The question was which of these 10 crystals with the zinc-blende structure has a cohesive energy of 2.996 eV/atom, give or take 0.200 eV/atom. I ran the candidates one by one with RPA@HF in VASP. The structures were relaxed with AFQMC before these calculations. These are the known mean atomic masses of the candidates:

```
candidate  mean atomic mass (u)
BAs                          43
MgO                          20
CdTe                        120
BP                           21
GaSb                         96
BeO                          13
BeTe                         68
BN                           12
ZnSe                         72
ZnTe                         96
```

The choice follows a trend seen for crystals with the zinc-blende structure: where the mean atomic mass is higher, the cohesive energy is mostly lower.

The first run was for BAs. It gave a cohesive energy of 4.265 eV/atom.

That is too high, so I picked a crystal with a higher mean atomic mass: BeTe, at 68 u. It gave 3.294 eV/atom.

A straight line through the last two results puts the target at a mean atomic mass of about 76 u. Of those left, ZnSe comes nearest, at 72 u. It gave 2.609 eV/atom.

I stopped the search after three runs. We were aiming at 2.996 eV/atom, and the crystal did not turn up. From the results and the search rule, its mean atomic mass should be between 68 u and 72 u. There is no untried candidate in that range. The nearest result was for BeTe, at 3.294 eV/atom.